**Screening of crystals that contain strontium for a target shear modulus**

The search concerns which of 11 crystals that contain strontium has a shear modulus of 66.6 GPa to within 2.0 GPa. Candidates are evaluated one by one using PBEsol in VASP 6.6.1. For each candidate, the formation energy obtained in earlier calculations is summarised in the table below.

<table>
<tr><th>candidate</th><th>structure</th><th>formation energy (eV/atom)</th></tr>
<tr><td>BaSrCu4O4</td><td>I-4m2</td><td>-1.386</td></tr>
<tr><td>Sr2ScTaO6</td><td>P4/mmm</td><td>-3.244</td></tr>
<tr><td>SrMgO4</td><td>P2_1/c</td><td>-1.856</td></tr>
<tr><td>SrCa3Zn2N4</td><td>Amm2</td><td>-0.748</td></tr>
<tr><td>SrO</td><td>rock salt</td><td>-2.831</td></tr>
<tr><td>SrPd2</td><td>cubic Laves</td><td>-0.616</td></tr>
<tr><td>SrMgS2</td><td>R-3m</td><td>-1.775</td></tr>
<tr><td>Sr4H4Br3Cl</td><td>I4mm</td><td>-1.538</td></tr>
<tr><td>Sr2IN</td><td>R-3m</td><td>-1.259</td></tr>
<tr><td>SrAgTeF</td><td>P4/nmm</td><td>-1.954</td></tr>
<tr><td>SrAlS2F</td><td>P4/mmm</td><td>-2.095</td></tr>
</table>

The choice of candidates is guided by earlier results for crystals that contain strontium, in which those with a higher formation energy mostly show a lower shear modulus.

BaSrCu4O4 is calculated first and gives 24.8 GPa. Since this result is too low, a crystal with a lower formation energy is selected next: SrO, with -2.831 eV/atom, which gives 60.0 GPa. A straight line through the last two results places the target at a formation energy of about -3.102 eV/atom. Of the remaining candidates, Sr2ScTaO6 (-3.244 eV/atom) lies closest and gives 93.7 GPa. The wanted crystal could not be located among the candidates examined. It is inferred from the results and the governing rule that its formation energy lies between -3.244 eV/atom and -2.831 eV/atom, a range in which no untried candidate is found. Across the three runs performed, the closest value, 60.0 GPa, was computed for SrO.